To find a crystal among 12 crystals of space group Imm2 with an effective hole mass of 2.000 mₑ (within 0.060 mₑ), candidates were calculated one after another at the PBE level using Quantum ESPRESSO. The minimum direct gap of each candidate is known from earlier calculations and is listed in the following table.

```
candidate,minimum direct gap (eV)
Zn3Te2Se,0.9
Si3Ge3N8,2.1
Mg3ZnO4,2.7
ScAlGaN3,2.1
ZnCd4S5,1.1
Zn3Cd4Te7,0.7
Ga2B3PN4,1.0
AlGa2P2N,0.4
Zn2CdTeS2,0.6
AlGa4P5,1.8
ZnCd4Se5,0.5
Hg4PbS5,0.8
```

For crystals of space group Imm2, earlier results indicate that the effective hole mass is mostly larger where the minimum direct gap is larger. We use this to guide the choice. We began with ZnCd4S5, whose effective hole mass comes out as 0.307 mₑ. Since the result falls short of the target, we moved to a larger minimum direct gap and calculated Mg3ZnO4 (2.7 eV), obtaining 1.998 mₑ. As this value agrees with 2.000 mₑ within the tolerance, this is the crystal sought, and the search ends here.